## Matching a required shear modulus within a set of crystals that contain arsenic

Using GFN1-xTB in tblite, calculate the shear modulus of 12 crystals that contain arsenic one by one until one comes to 32.73 GPa within 0.50 GPa.

Previously calculated volume per atom per candidate:

```
candidate   structure  volume per atom (Å³)
Al5GaAs5P          Pm                 21.92
Al4As3P            Cm                 21.54
Ga5SbAs4        I-4m2                 25.05
Al2AsP             Pm                 21.44
GaIn2AsP2       I-4m2                 25.20
Al4GaAs5          R3m                 22.14
In3AsP2        C222_1                 27.03
Al2Ga4As5N       P3m1                 21.34
Al4SbAsP2         R3m                 22.18
Ga3In2AsP4       Imm2                 23.77
In5As2P3         Imm2                 27.12
Al2GaAs3         Imm2                 22.44
```

Guide for the search: among crystals that contain arsenic, the volume per atom and the shear modulus have mostly moved in opposite directions in earlier results, a larger volume per atom going with a lower shear modulus. The first crystal calculated is GaIn2AsP2, giving 23.81 GPa. Too low, so next a crystal with a smaller volume per atom: Al2AsP (volume per atom 21.44 Å³), which gives 33.23 GPa. This crystal meets the target of 32.73 GPa. Search ended after two runs.